We searched 8 crystals of space group P-6m2 for one with a shear modulus of 61.3 GPa, within 0.8 GPa, calculating the shear modulus of each candidate in turn with EAM in LAMMPS. For each candidate, the mean nearest-neighbour distance was available from previous calculations. These values are listed here.

| candidate | mean nearest-neighbour distance (Å) |
|---|---|
| Fe2Pd | 2.5957 |
| CoAg3 | 2.7209 |
| Co3Pd | 2.5165 |
| TiCo4W | 2.5018 |
| Fe3Pd | 2.5700 |
| Co2CuAg | 2.5595 |
| Co3Ag | 2.5202 |
| NiAg3 | 2.7392 |

The choice of the next candidate followed earlier results for crystals of space group P-6m2, in which a larger mean nearest-neighbour distance was mostly accompanied by a lower shear modulus.

1. The search began with Co2CuAg. Its shear modulus was calculated as 44.4 GPa.
2. Because the last result was too low, TiCo4W, with a smaller mean nearest-neighbour distance of 2.5018 Å, was calculated next and gave 66.0 GPa.
3. From the last two results, a linear estimate pointed to a mean nearest-neighbour distance of about 2.5144 Å. Among the remaining candidates, Co3Pd was closest, with 2.5165 Å, and its result was 56.9 GPa.

The search was closed after three runs without a result. Judging by the computed values and the rule used to choose candidates, the wanted mean nearest-neighbour distance lay between 2.5018 Å and 2.5165 Å. None of the untried candidates had a mean nearest-neighbour distance in that interval. Co3Pd's value of 56.9 GPa was the closest one reached.